Finding the biaxial strain in the (111) plane that gives BaSnO3 (cubic perovskite) a chosen maximum zone-centre phonon frequency without LO shift

This search asks which biaxial strain in the (111) plane gives BaSnO3 (cubic perovskite) a maximum zone-centre phonon frequency without LO shift of 625.1 cm⁻¹, with a tolerance of 5.0 cm⁻¹. The answer comes from a series of calculations with r2SCAN in the unnamed plane-wave code. Only -3, -2, -1 and 0 % are available as settings for the runs, and any answer must be chosen from among them.

To get started, we calculate at 0 % and obtain 615.5 cm⁻¹. Since the first run sat at the edge of the available settings and its value was too low, all remaining candidates lie on one side. Of these, −1 % comes next, and it gives 641.0 cm⁻¹. Here the search ends without a match. The settings −1 % and 0 % sit next to each other, and the target 625.1 cm⁻¹ falls between their results, but both miss it by more than the tolerance allows. The nearest is 0 %, which gives 615.5 cm⁻¹, and drawing a straight line between the two results suggests the target would be met at about −0.4 %.